We want to find the strain along [001] under uniaxial stress at which Al2Au (antifluorite) attains a volume per atom of 18.549 Å³, to within 0.006 Å³. This is done with a series of calculations using PBE in GPAW. A run is possible at each of -1.6, -0.8, 0, +0.8 and +1.6 %, and these are the only settings we can use.

We begin at 0 %, where the calculation yields 18.613 Å³. The result up to this point is too high. It is known that stretching a crystal usually gives it more volume, so the setting has to be shifted accordingly, and with −1.6 % the calculation gives 18.551 Å³. The result is close enough to the target value of 18.549 Å³ to fall within the tolerance, and the search is complete after two runs.